This section determines which biaxial strain in the (10-10) plane brings the density of SiGe (P6_3mc) to 4.032 g/cm³ within 0.005 g/cm³, using LDA in CP2K. Calculations are available only at -0.5, 0, +0.5 and +1 %.

Beginning at 0 %, the calculation returns 4.067 g/cm³. It is known that stretching a crystal usually lowers its density. Given a result that is too high, the search continued with +0.5 %, which gave 4.035 g/cm³. With this result inside the tolerance, the search is complete.